Target: a volume per atom of 21.35 Å³ for La2GaNi2As (Imm2), within 0.01 Å³. Setting: biaxial strain in the (001) plane. Method: SevenNet-0 in SevenNet 0.13.0. For this, the options are 0, +0.5, +1 and +1.5 %, with nothing outside that list.

At 0 %, the first result is 21.27 Å³. The current value is too low. It is known that stretching a crystal usually gives it more volume, so +0.5 % is the sensible next setting. It gives 21.34 Å³. This is close enough to 21.35 Å³, and the search ends.